This section determines the share of Zr replaced by Nb at which the formation energy of Zr3Mn8Al (P3m1) reaches -0.242 eV/atom, within 0.001 eV/atom. The answer is obtained from PBE calculations in GPAW 26.7.0. The available runs are restricted to the settings 0, 33.3, 66.7 and 100 %.

The first run, at 33.3 %, gives -0.233 eV/atom. This is above the target, and a single run does not show in which direction to move. A second run is therefore made at 0 %. It gives -0.242 eV/atom. This meets the target within the tolerance, and the search is concluded.